Which share of O replaced by Ge gives the target lattice parameter a in CaO (rock salt)

The question is what share of O replaced by Ge brings the lattice parameter a of CaO (rock salt) to 4.8299 Å, give or take 0.0100 Å. It is settled by r2SCAN calculations in VASP. The choice is restricted to 0, 3.7, 6.25 and 12.5 %.

The first run, at 12.5 %, gives 4.9943 Å. Since the first run sat at the edge of the available settings and its value was too high, the remaining settings all lie on one side. Of these, 6.25 % is tried next and gives 4.9059 Å. The last two runs, joined by a straight line, point to about 0.9 %. The run is made at 0 %, the nearest setting, and gives 4.8092 Å. With the target between the results at 0 % and 6.25 %, the run at 3.7 % comes next and gives 4.8639 Å. The results for 0 % and 3.7 % lie on either side of 4.8299 Å. These are adjacent settings, so there is nothing left to try, and neither is within the tolerance. Of the two, 0 % comes closer with 4.8092 Å. Interpolating linearly gives about 1.4 % for the target.